Finding the strain along [0001] under uniaxial stress that gives Si4SnC5 (P3m1) a chosen uniaxial stress

The aim here is to find the strain along [0001] under uniaxial stress at which the uniaxial stress of Si4SnC5 (P3m1) reaches 4.6 GPa, to within 0.9 GPa. This was done with calculations using PBE in GPAW. The calculations were limited to the settings -2, -1, +1 and +2 %. Any answer therefore refers to one of these values rather than to a point in between.

A first run was made at −2 %, and the result is −9.4 GPa.

It is known that more stretching needs more tensile stress. As the result up to this point was too low, this pointed towards +1 %, which gave 4.5 GPa. This is within the tolerance, so the search ended here.